The biaxial strain in the (001) plane at which the Drude plasma energy of NaAlSi (P4/nmm) comes to 1.989 eV, within 0.020 eV, is sought. Calculations were performed with PBEsol in the unnamed plane-wave code. No settings other than -2, -1, 0, +1 and +2 % were considered in the calculations.

The search is started at +1 %, where 2.089 eV is obtained. As the value is too high and a single run gives no direction, a further run at −1 % is required. It gives 1.861 eV.

The last two runs, joined by a straight line, place the target at about +0.1 %. At 0 %, the nearest setting available, 1.998 eV is obtained. This value lies within the tolerance, so the search was concluded after three runs.